Screening crystals of space group P-62m for a target lattice parameter c

Among 8 crystals of space group P-62m, one with a lattice parameter c of 3.67 Å (tolerance 0.02 Å) is sought. The lattice parameter c is calculated candidate by candidate using HISS in the unnamed plane-wave code. For each candidate, the mean atomic mass is known in advance:

| candidate | mean atomic mass (u) |
|---|---|
| TiNbSi | 56.3 |
| HfMoSi | 100.8 |
| NbMoSi | 72.3 |
| HfTiSi | 84.8 |
| Fe5Co | 56.4 |
| TaMoSi | 101.7 |
| ZrTiSi | 55.7 |
| TiTaSi | 85.6 |

Among crystals of space group P-62m, a higher mean atomic mass has mostly gone with a smaller lattice parameter c in earlier results. The search uses this to pick the next candidate.

1. The first calculation, for Fe5Co, gives a lattice parameter c of 3.92 Å.
2. As the result is too high, the search moves to a higher mean atomic mass, choosing HfTiSi (84.8 u). This gives 3.66 Å.

That matches the target of 3.67 Å, and the search stops after two runs.